### Screening crystals of space group P-6m2 that contain lead for a specified Young's modulus

This record addresses the following question: which of 9 crystals of space group P-6m2 that contain lead has a Young's modulus of 12.85 GPa, within 3.00 GPa? The Young's modulus is calculated for one candidate at a time with PET-OMat-S in UPET 0.3.1. The mean nearest-neighbour distance of each candidate is known from earlier calculations and is listed below.

| candidate | mean nearest-neighbour distance (Å) |
|---|---|
| MgPb3 | 3.34 |
| Cr3Fe3Pb2 | 2.47 |
| CdNi2Pb | 2.65 |
| CdNi6Hg2Pb3 | 2.66 |
| ZnPd4Pb | 2.66 |
| V3Mn3Pb2 | 2.53 |
| Ti6GaPb | 2.89 |
| Fe3GePb2 | 2.56 |
| Ge3Pb | 2.56 |

Earlier results for crystals of space group P-6m2 that contain lead show that those with a larger mean nearest-neighbour distance mostly have a lower Young's modulus. This guides the choice of the next candidate.

The search starts with CdNi6Hg2Pb3, which gives 97.11 GPa.

To bring the result down, a crystal with a larger mean nearest-neighbour distance is chosen, namely MgPb3 at 3.34 Å, and it yields 13.73 GPa.

As the result falls within the tolerance, this crystal is the one the search was for.